The task was to find the biaxial strain in the (001) plane at which the mean nearest-neighbour distance of CsPH2O4 (P2_1) reached 1.4499 Å, within 0.0008 Å. This was determined with PBEsol calculations in the unnamed code. No runs could be made outside the settings -2.4, -1.6, -0.8 and 0 %.

A first calculation at 0 % returned 1.4612 Å.

It was known that stretching a crystal usually moves its atoms apart. As the current value was too high, the search moved to -0.8 %, which gave 1.4560 Å.

A straight-line estimate through the last two results gave roughly -1.74 %. Rounded to the nearest available setting, -1.6 %, this yielded 1.4503 Å.

This satisfied the target value, 1.4499 Å, within the tolerance. The search was stopped after three runs.